The question addressed is which share of Ga replaced by Al brings the bulk modulus of Ga2Au (antifluorite) to 101.63 GPa, within 0.90 GPa. Answers are obtained from PET-OMAD-S calculations carried out in UPET 0.3.1. Calculations are available only at the following settings: 0, 37.5, 50, 75 and 100 %.

At 75 %, the initial calculation yields 97.33 GPa.

The result lies below the target. To establish which way to proceed, the calculation is repeated at 50 %, with the result 94.55 GPa.

The direction of the last step was wrong. On the other side, at 100 %, the calculation gives 101.62 GPa.

This agrees with the target of 101.63 GPa within the tolerance, and the search ends after three runs.